## Which of the crystals that contain zirconium has the wanted maximum zone-centre phonon frequency without LO shift?

I have 9 crystals that contain zirconium to choose from and want one with a maximum zone-centre phonon frequency without LO shift of 782 cm⁻¹, within 20 cm⁻¹. The maximum zone-centre phonon frequency without LO shift is calculated with LDA in CP2K, candidate by candidate. The table below gives the mean atomic mass of each candidate, which is known in advance.

```
candidate     structure  mean atomic mass (u)
ZrTiS4             P3m1                    45
PbZrO3             P4mm                    69
ZrTi2N             Cmmm                    50
ZrGeO4           I4_1/a                    38
ZrSe2         CdI2 type                    83
Zr2N2O           I4/mmm                    45
ZrSiGe2            P3m1                    66
ZrCoP      half-Heusler                    60
ZrAlB4             Pmmm                    27
```

For crystals that contain zirconium, earlier results suggest that the maximum zone-centre phonon frequency without LO shift is mostly lower where the mean atomic mass is higher. I let this guide the search.

The first candidate is ZrCoP. Its maximum zone-centre phonon frequency without LO shift comes out as 311 cm⁻¹. The result lies below the target. Next I take ZrGeO4, with a lower mean atomic mass of 38 u, and obtain 777 cm⁻¹. With this crystal I have found the one with 782 cm⁻¹, after two runs in all.